Searching crystals of space group P6_3mc for a target density

Among 9 crystals of space group P6_3mc, one with a density of 4.4 g/cm³ (tolerance 0.2 g/cm³) is sought. Each candidate is calculated separately, PBE in VASP.

Already available for all candidates is the mean atomic mass:

```
candidate  mean atomic mass (u)
ZrSiC2                     35.8
Mg2Zr3O8                   34.6
Ba3GaPO7                   52.1
Ti2VSiC2                   33.1
NbTlC2                     80.3
SiC                        20.0
VSiC2                      25.8
ScAuGe                    104.9
Al3GaPN3                   28.0
```

In earlier results for crystals of space group P6_3mc, mean atomic mass and density mostly rise together: a higher mean atomic mass goes with a higher density. The next candidate is chosen on that basis. Starting with Ba3GaPO7: 4.7 g/cm³. To bring the value down, ZrSiC2 is chosen for its lower mean atomic mass (35.8 u). Result: 4.4 g/cm³. This crystal matches the target within the tolerance, which ends the search after two runs.